The aim was to find which of 9 crystals of two elements had a shear modulus of 66 GPa, within 3 GPa. The shear modulus was calculated for one candidate at a time with MACE-MPA-0 in MACE. The table below lists the mean nearest-neighbour distance of each candidate, taken from earlier calculations.

```
candidate	structure	mean nearest-neighbour distance (Å)
GaN	wurtzite	1.962
TiAl	NiAs type	2.837
IrO2	Pa-3	2.029
AgRh3	P4/mmm	2.694
SiSn3	P-4m2	2.684
VZn3	Cu3Au type	2.708
CoW7	Cmmm	2.708
Nb2Co7	C2/m	2.429
TiCu	P4/mmm	2.720
```

For crystals of two elements, a larger mean nearest-neighbour distance had mostly gone with a lower shear modulus in earlier results, and this was used to decide which candidate to try.

AgRh3 came first and gave a shear modulus of 75 GPa. This was too high, so a crystal with a larger mean nearest-neighbour distance came next: TiCu, whose mean nearest-neighbour distance was 2.720 Å. It gave 33 GPa. This was too low, so a crystal with a smaller mean nearest-neighbour distance came next: VZn3, whose mean nearest-neighbour distance was 2.708 Å. It gave 66 GPa. This crystal met the target within the tolerance, so the search ended here.